Screening crystals of space group P-43m for a target linear thermal expansion coefficient at 300 K

Here we search among crystals. There are 13 crystals of space group P-43m to choose from. We want a linear thermal expansion coefficient at 300 K of 11.22 ×10⁻⁶/K (within 0.50 ×10⁻⁶/K). Each calculation uses UPET with PET-OMAD-S and covers one candidate. From earlier calculations, we have the following values of shear modulus.

| candidate | shear modulus (GPa) |
|---|---|
| Cd4SeS3 | 15.52 |
| Ga3InP4 | 38.86 |
| LuY3Ni4Sb4 | 55.96 |
| Be4Te3S | 41.70 |
| AlB3P4 | 87.57 |
| GaB3P4 | 95.81 |
| Li4Zn4As3P | 44.05 |
| NbCu3S4 | 25.60 |
| GeC7 | 300.29 |
| Al3InP4 | 37.51 |
| Al3InSb4 | 26.42 |
| Cu4I3Br | 15.36 |
| InB3P4 | 70.71 |

For crystals of space group P-43m, past results show a trend. When the shear modulus is higher, the linear thermal expansion coefficient at 300 K is mostly smaller. We let this guide the search. The first candidate is Li4Zn4As3P. Its linear thermal expansion coefficient at 300 K comes out at 16.27 ×10⁻⁶/K. Since the value exceeds the target, the next candidate should have a higher shear modulus. This is GaB3P4, at 95.81 GPa, which yields 3.79 ×10⁻⁶/K. A linear estimate gives a shear modulus of about 64.99 GPa. We choose InB3P4, whose shear modulus of 70.71 GPa is the closest remaining. The calculation gives 3.01 ×10⁻⁶/K. InB3P4 did not behave as the rule of thumb predicts. Its result lies further from the target. So more than the shear modulus is at play. On to the next step. With the result below the target, the search moved to LuY3Ni4Sb4, whose shear modulus is lower at 55.96 GPa, and obtained 11.41 ×10⁻⁶/K. This crystal is the one we were looking for.